Electron affinity of InF3 (R-3c) as a function of thickness of a film with (11-20) faces

Problem: find the thickness of a film with (11-20) faces for which the electron affinity of InF3 (R-3c) equals 6.919 eV within a tolerance of 0.030 eV. Calculations use LDA in SIESTA. The geometries used here come from an earlier relaxation with PBEsol. Consider only 5.4, 8.1, 10.8 and 13.5 Å, since runs at any other setting are not possible here.

We begin at 10.8 Å and obtain 7.133 eV. Too high. To learn which way to move, a second run follows at 5.4 Å, giving 6.562 eV. Since the target falls between the values at 5.4 Å and 10.8 Å, we try 8.1 Å, which lies in between, and obtain 6.925 eV. The value is accepted. In total, three runs were made.